Band gap among crystals that contain aluminium

Which of 11 crystals that contain aluminium has a band gap of 2.79 eV, within 0.10 eV? Candidates are calculated one after another with LDA in FLEUR. Relaxed structures served as input, obtained beforehand with r2SCAN. For every candidate the mean atomic mass is already available:

```
candidate          structure  mean atomic mass (u)
GaAlN2                 I-42d                  31.2
LaAlO3      cubic perovskite                  42.8
Zn2AlAgSe4             I-42m                  72.7
InAlSb2                 C222                  96.3
Al2CoRu               P4/mmm                  53.5
Al4CuRh               P4/mmm                  45.7
Sc2AlInN4               P2/m                  36.0
GaAl3N4                P-4m2                  25.8
Al5Pt                 I4/mcm                  55.0
AlGaSbP                   Cm                  62.4
TiTaAl5W              P4/mmm                  68.4
```

Earlier results for crystals that contain aluminium show that those with a higher mean atomic mass mostly have a smaller band gap. This guides the choice among the candidates.

A first calculation, for Al4CuRh, yields 0.00 eV. With the result too low, GaAl3N4 is chosen for its lower mean atomic mass of 25.8 u. It returns 3.17 eV. From a linear estimate the target lies near a mean atomic mass of 28.2 u. Among the candidates left, GaAlN2 (I-42d) at 31.2 u is closest. It returns 2.92 eV. Linear estimate: a mean atomic mass near 34.0 u. The closest remaining candidate is Sc2AlInN4, at 36.0 u, with a result of 1.30 eV. For a target of 2.79 eV, the results and the search rule narrow the mean atomic mass to the range from 31.2 u to 36.0 u. No remaining candidate lies in that range. The nearest value found belongs to GaAlN2 (I-42d): 2.92 eV.